This search seeks the pressure for which the band gap of CaSiO3 (cubic perovskite) equals 7.8 eV within 0.1 eV. All runs are GLLB-SC calculations in GPAW 26.7.0. The crystal structures had been relaxed beforehand with a different method, HSE06. Only the settings 0, 3, 6 and 9 GPa are available for calculation.

Starting at 0 GPa, the result is 7.3 eV.

At the starting setting, which lies at one end of the range, the value came out too low. All remaining candidates lie on one side of this setting. Of these, 3 GPa was run next. Its result is 7.6 eV.

A linear estimate gives about 5.0 GPa. The nearest setting that can be used is 6 GPa. It gives 7.8 eV.

This result matches the target of 7.8 eV within the tolerance. The search ends here, after three runs.